I searched for the biaxial strain in the (001) plane at which the band gap of CaS (rock salt) comes to 2.664 eV, with a tolerance of 0.005 eV, running PBE in CP2K 2026.2. I can only run the calculations at -1.5, -0.75, 0, +0.75 and +1.5 %, so the answer has to come from one of those settings.

I started at +0.75 % and got 2.641 eV.

That falls short of the target. With only one run the direction is unknown, so I checked 0 %, which gives 2.619 eV.

A linear estimate from the last two runs gives roughly +1.53 %, so the next run was at +1.5 %, the closest I can do, with 2.662 eV.

That is within the tolerance, so I stopped there.